The question is which of 12 crystals that contain zirconium reaches a density of 5.4 g/cm³, with a tolerance of 0.2 g/cm³. Candidates are calculated individually with PBEsol in ABINIT 10.8.3. Each candidate's mean atomic mass is known beforehand and is given in the table below.

```
candidate          structure  mean atomic mass (u)
ZrTi2WC4                R-3m                 52.36
ZrSiO4                 F-43m                 30.55
SrZrO3                P4/mbm                 45.37
Zr2CN                  P-6m2                 52.12
Ba2ZrTiO6               P4mm                 50.97
ZrHfC2                P4/mmm                 73.43
ZrPtGe          half-Heusler                119.64
CaZrO3      cubic perovskite                 35.86
ZrSnPb2O6               Amm2                 72.03
Ba3Zr2HfO9            P4/mmm                 61.13
ZrCu               CsCl type                 77.39
ZrHfGe2O8                I-4                 45.25
```

For crystals that contain zirconium, earlier results link a higher mean atomic mass with a higher density in most cases. Candidates are picked on that basis. The first calculation, for ZrHfC2, yields a density of 9.8 g/cm³. The result is too high, so the next candidate has a lower mean atomic mass: ZrSiO4, at 30.55 u. It gives 2.2 g/cm³. On a linear estimate, the target corresponds to a mean atomic mass of about 48.60 u. Among the candidates not yet tried, Ba2ZrTiO6 is closest with 50.97 u. Its result is 6.2 g/cm³. Joining the two most recent results by a straight line indicates a mean atomic mass of about 46.89 u. Among those left, SrZrO3 (45.37 u) lies nearest and gives 5.5 g/cm³. The result matches the target of 5.4 g/cm³ within the tolerance, so this crystal is the one sought.